The question in this part is which of 11 crystals of space group P2_1/c has a formation energy of -1.3669 eV/atom, within 0.1000 eV/atom, where the formation energy is calculated for one candidate at a time with PBE in GPAW. Since the mean atomic mass is already available for every candidate, it is given in the following table.

```
candidate   mean atomic mass (u)
SnPSe3                      77.3
NbInO4                      45.3
ZrO2                        41.1
TaRuO4                      57.7
Pd2SiGe                     78.4
TaNbO4                      56.3
YTaO4                       55.6
TaFeO4                      50.1
Rb2SrSnBr6                  85.7
K2SnBr6                     75.1
CuAgS2                      58.9
```

The choice of candidates was guided by earlier results for crystals of space group P2_1/c, which show that those with a higher mean atomic mass mostly have a higher formation energy as well. Starting with TaNbO4, the formation energy comes out as -2.5565 eV/atom. As this is too low, a crystal with a higher mean atomic mass was needed, so K2SnBr6 (mean atomic mass of 75.1 u) came next and gave -1.3007 eV/atom. This is close enough to the target of -1.3669 eV/atom, so this crystal is the one that was sought, found after two runs.